Which of 13 crystals that contain gallium has a volume per atom of 11.6 Å³, within 0.5 Å³? The volume per atom is calculated with PET-OMat-S in UPET, one candidate at a time.

Known values of the mean atomic mass for the candidates are as follows.

| candidate | structure | mean atomic mass (u) |
|---|---|---|
| Ga2PN | Pmc2_1 | 46.1 |
| AlGa3P4 | R3m | 45.0 |
| HfGa4 | Im-3m | 91.5 |
| Ga6AsP5 | P3m1 | 54.0 |
| AlGaPN | I2_12_12_1 | 35.4 |
| GaIn3Bi3As | Pmm2 | 139.5 |
| Al5GaP5N | Cm | 31.1 |
| ScGaBN3 | P3m1 | 27.9 |
| GaAl3As4 | P-43m | 56.3 |
| LiGaAs2O7 | C2 | 30.8 |
| Al3Ga2As5 | R3m | 59.5 |
| Al2GaIn2P5 | R3m | 50.8 |
| Hf5GaSn3 | P6_3/mcm | 146.5 |

The choice is guided by earlier results for crystals that contain gallium: in these, a higher mean atomic mass mostly accompanies a larger volume per atom.

First, Ga6AsP5 is calculated, giving 21.4 Å³.

The result exceeds the target, so the search turns to a lower mean atomic mass. With ScGaBN3, whose mean atomic mass is 27.9 u, the value is 10.8 Å³.

From a straight line through the last two points, a mean atomic mass of about 29.9 u is expected to meet the target. LiGaAs2O7 comes closest at 30.8 u and gives 11.9 Å³.

This crystal fulfils the requirement. No further candidates are examined.